### Tuning the volume per atom of ZnS (zinc blende) through the biaxial strain in the plane normal to [001]

At which biaxial strain in the plane normal to [001] does the volume per atom of ZnS (zinc blende) reach 19.93 Å³, within 0.02 Å³? Calculations with r2SCAN in the unnamed code should answer this. The choice is limited to 0, +1, +2.5 and +3 %. Settings in between can't be run.

At 0 %, the result is 19.56 Å³.

So far the result is too low. We know that stretching a crystal usually gives it more volume. That points to +1 %, which gives 19.72 Å³.

Going by a straight line through the last two results, the target should be near +2.31 %. At +2.5 %, the nearest setting, we get 19.93 Å³.

This meets the target, and we stop.